Finding the biaxial strain in the (11-20) plane that gives AlInO3 (R32) a chosen volume per atom

Our target is a volume per atom of 10.55 Å³ for AlInO3 (R32), within 0.01 Å³. We vary the biaxial strain in the (11-20) plane and calculate each setting with MACE-MPA-0 in MACE 0.3.16. We restrict the search to -2.25, -1.5, -0.75 and 0 %, since these are the only settings at which a run is possible.

A first calculation at 0 % gives 10.85 Å³. So far the result is too high. We know that stretching a crystal usually gives it more volume. This points us to −0.75 %, and the run there gives 10.75 Å³. The last two runs, joined by a straight line, put the target at about −2.25 %. We take −2.25 % as the nearest setting and find 10.55 Å³. We are now within the tolerance, so no further run is needed. The search takes three runs in total.

We now collect the runs above in one table, keeping the order in which they ran.

```
strain (%),volume per atom (Å³)
0,10.85
-0.75,10.75
-2.25,10.55
```